At what biaxial strain in the (0001) plane does CsRe2BiO8 (P-3m1) reach a strain normal to the plane of -3.19 %, to within 0.40 %? I run r2SCAN calculations in VASP 6.6.1 to answer that. I can run the calculations at -3, -1.5, +1.5 and +3 % and at no other settings.

Starting at -1.5 %, I get a value of 2.13 %. So far the value comes out too high. I choose +1.5 % next because a crystal that is stretched in a plane usually gets thinner across it, and it gives -1.72 %. From the last two runs, a linear estimate gives about +2.6 %. The nearest available setting is +3 %, and there I get -3.33 %. This meets the target -3.19 % within the tolerance, so no further runs are needed.